Which of 10 crystals of space group P4/mmm has an elastic constant C11 of 97.8 GPa, within 10.0 GPa? The elastic constant C11 is calculated with PET-MAD-S 1.6 in UPET, one candidate at a time.

The candidates and their mean nearest-neighbour distances, as obtained in earlier calculations:

| candidate | mean nearest-neighbour distance (Å) |
|---|---|
| Ti3NbN4 | 2.111 |
| CuGePF | 2.196 |
| Sr6GeSN2 | 2.736 |
| ZrSiN2 | 2.233 |
| In2BrF | 3.099 |
| HfGeN2 | 2.263 |
| Zn2SnPCl3 | 2.634 |
| Ti3Ru2W | 2.680 |
| BaSrH4 | 2.597 |
| Al2SbAs | 2.760 |

Among crystals of space group P4/mmm, a larger mean nearest-neighbour distance has mostly gone with a lower elastic constant C11 in earlier results, and the search uses this. The calculation for Ti3NbN4, the first candidate, yields 432.4 GPa. Above the target. Next is Sr6GeSN2, whose mean nearest-neighbour distance is larger at 2.736 Å, with a result of 97.2 GPa. This crystal matches the target value 97.8 GPa, so the search stops after two runs.